This search looks for the biaxial strain in the (0001) plane at which the band gap of BN (P6_3/mmc) comes to 4.950 eV, within 0.010 eV, using G0W0@PBE in ABINIT. All calculations use structures relaxed beforehand with rev-vdW-DF2. For this question, the workflow performs runs at -1.5, -1, -0.5 and 0 % and at no intermediate setting.

A first run at 0 % returns 4.903 eV. Because the first run already sits at an extreme setting and its value is too low, the search can only move in one direction. The next run takes −0.5 % and yields 4.948 eV. The result matches the target of 4.950 eV within the tolerance, and the search stops after two runs.